### Dependence of the band gap of BiI3 (R-3) on share of Bi replaced by Sb

The share of Bi replaced by Sb at which BiI3 (R-3) attains a band gap of 2.202 eV, within 0.020 eV, is sought through calculations with AM05 in SIESTA. The crystal structures were relaxed beforehand with PBE+D3(BJ). Results are available solely for 0, 25, 50, 75 and 100 %.

The first run, at 75 %, gives 2.084 eV. The value is too low, and one run does not show which way to go, so 50 % is tried next: 2.150 eV. By a straight line through the two latest runs, the target lies at about 30 %, so 25 % is next, giving 2.203 eV. The target of 2.202 eV is thus met within the tolerance.

The following table lists all runs in chronological order.

| share replaced (%) | band gap (eV) |
|---|---|
| 75 | 2.084 |
| 50 | 2.150 |
| 25 | 2.203 |